Finding a target maximum atomic spin moment among crystals that contain lead

The question is which of 13 crystals that contain lead has a maximum atomic spin moment of 2.9 μB, within 0.2 μB. The maximum atomic spin moment is calculated for one candidate at a time with PBE+U in VASP.

Values of volume per atom, known for each candidate from previous calculations, are summarised in the following table.

```
candidate    structure  volume per atom (Å³)
Fe6Pb4O13         Fmm2                 18.67
Ni4Pb2O9F2        C2/m                 11.83
Fe2PbO3         P2_1/m                 17.30
Eu2ZnGa6Pb4     I4/mmm                 26.16
NaFe2PbF9         C2/c                 13.88
CrGaPb2O5         Ima2                 14.20
Mn2Sn2PbO8          C2                 16.10
LiCr2PbF9         C2/c                 13.57
Fe4PbO7           C2/c                 15.51
SrNi3Pb4O12         R3                 13.29
EuIr2Pb2        P4/nmm                 24.36
Nb6FePb2O18         R3                 14.77
Fe7PbO12          C2/m                 10.91
```

Previous calculations on crystals that contain lead mostly show a larger maximum atomic spin moment for those with a larger volume per atom. The search was guided accordingly.

1. Fe2PbO3 is calculated first, and its maximum atomic spin moment comes out as 3.7 μB.
2. With the result above the target, Nb6FePb2O18 is calculated next, as its volume per atom of 14.77 Å³ is smaller. This yields 3.7 μB.
3. The result is above the target. Ni4Pb2O9F2, whose volume per atom is smaller (11.83 Å³), is calculated next, and 1.5 μB is obtained.
4. Following a straight line through the last two results, a volume per atom of about 13.70 Å³ should fit. LiCr2PbF9, with 13.57 Å³, is the nearest remaining and gives 2.9 μB.

This crystal is therefore the one that was sought, and the search ends after four runs.